Which of 12 sheets that contain germanium has an electron affinity of 5.8 eV, within 0.1 eV? The electron affinity is calculated for one candidate at a time, with rev-vdW-DF2 in Quantum ESPRESSO. The following table gives the band gap of the candidates, as obtained in earlier calculations.

| candidate | form | band gap (eV) |
|---|---|---|
| GeO | 5 layers | 1.2 |
| GeI2 | 4 layers | 2.0 |
| ZnGeCl6 | 2 layers | 2.3 |
| GeH | 3 layers | 0.9 |
| Ge4SeS3 | single layer | 1.2 |
| Ge2Sb2S5 | single layer | 0.7 |
| Sc2Ge2Se5 | 2 layers | 0.9 |
| GeSn3O4 | single layer | 2.7 |
| GeSnO2 | single layer | 1.8 |
| Ge2Sb2Se5 | single layer | 0.6 |
| GeSn2Se6 | 2 layers | 0.3 |
| GeSnBi4Te8 | single layer | 0.7 |

The choice is guided by earlier results for sheets that contain germanium, which show that those with a larger band gap mostly have a smaller electron affinity. The calculation for Ge2Sb2Se5, the first candidate, yields 4.9 eV. The result falls short of the target. The next candidate therefore has a smaller band gap: GeSn2Se6 (0.3 eV), which gives 5.8 eV. This agrees with the target of 5.8 eV within the tolerance, which identifies the crystal sought after two runs.